Suppose we need the maximum atomic spin moment of AlNiCu3 (Cm) to be 0.462 μB, within 0.005 μB. We find the share of Cu replaced by Ag that achieves this by calculating with r2SCAN in VASP at one setting after another. The available settings are 0, 33.3, 50 and 83.3 %. Any answer therefore has to be one of these values.

To start, we try 83.3 %, which gives 0.506 μB. With the starting setting at one extreme and its result too high, the remaining options all lay in one direction. Following that direction, 33.3 % was run next and gave 0.460 μB. That is close enough to the target of 0.462 μB, and no further runs were needed. In total the search took two runs. An interpolation between the runs suggests that about 35.5 % would give exactly 0.462 μB.